Which of these 12 films with (11-20) faces reaches a work function of 3.398 eV? A miss of up to 0.060 eV is allowed. We compute the work function of one candidate after another, using PBEsol in Quantum ESPRESSO 7.5.

We start from known values. Earlier calculations give the mean nearest-neighbour distance listed here for each candidate.

```
candidate,crystal structure,film,mean nearest-neighbour distance (Å)
TiO(11-20),WC type,4.2 Å,2.0318
NiCu(11-20),WC type,3.7 Å,2.3555
RuMo(11-20),WC type,5.5 Å,2.5667
TiCuO2(11-20),R-3m,5.8 Å,1.8799
FeTe(11-20),NiAs type,6.0 Å,2.5269
HfMoCN(11-20),P3m1,5.9 Å,2.0658
Ti4AlCoN2(11-20),P-6m2,5.9 Å,2.1104
FeCo2(11-20),P-3m1,6.2 Å,2.3792
Sr2N(11-20),R-3m,3.8 Å,2.3371
CoNiIrSi6(11-20),P3m1,5.8 Å,2.2959
In3NiPd(11-20),P3m1,8.9 Å,2.6359
S(11-20),Pm-3m,16.0 Å,2.4486
```

In films with (11-20) faces, mean nearest-neighbour distance and work function mostly move together. Those with a larger mean nearest-neighbour distance tend to have a larger work function. We choose with this in mind.

1. Our first choice is FeTe(11-20). The calculation gives 4.525 eV.
2. That is too high. So we pick a crystal with a smaller mean nearest-neighbour distance: CoNiIrSi6(11-20), whose mean nearest-neighbour distance is 2.2959 Å. It gives 4.878 eV.
3. So CoNiIrSi6(11-20) moved us away from the target. The rule of thumb fails here, and the mean nearest-neighbour distance is not the whole story. The search goes on. A smaller mean nearest-neighbour distance should bring the value down. So we try TiCuO2(11-20), at 1.8799 Å. The result is 3.354 eV.

That is the crystal we wanted. It took three runs.